Calculations with r2SCAN+SOC in the unnamed plane-wave code are used to find the pressure at which the density of MoC (P6_3/mmc) comes to 8.787 g/cm³, allowing a deviation of 0.010 g/cm³. Only the settings 0, 4, 8 and 12 GPa are accessible to calculation.

Starting at 4 GPa, one obtains 8.700 g/cm³. At this stage the result is too low. It is known that pressure raises the density, and the search therefore moves to 8 GPa, where the value is 8.792 g/cm³. The result is thus close enough to the target, and the search is complete after two runs.